Electron affinity among sheets that contain tin

The task is to find, among 8 sheets that contain tin, one with an electron affinity of 3.07 eV, within 0.02 eV. Candidates are calculated one by one with HSE03 in VASP. The crystal structures were relaxed beforehand with PBE+D3(BJ). Below are the candidates with their band gap, taken from earlier calculations.

```
candidate,form,band gap (eV)
SnS2,2 layers,2.14
SnSeS,single layer,1.44
SnSe2,2 layers,1.12
SnPbI6,2 layers,1.20
GeSnSe2S2,3 layers,0.68
GeSn3Se8,single layer,0.87
Hf2TiSnS8,single layer,1.29
ZnSn2O3,2 layers,2.16
```

We rely on a trend seen in sheets that contain tin. There, the electron affinity is mostly smaller when the band gap is larger. The trend applies only to sheets that contain tin.

We start with SnSe2, which gives 5.22 eV. This is too high. The next candidate should have a larger band gap. ZnSn2O3, at 2.16 eV, gives 3.08 eV. This crystal is the one we were looking for. The search ends after two runs.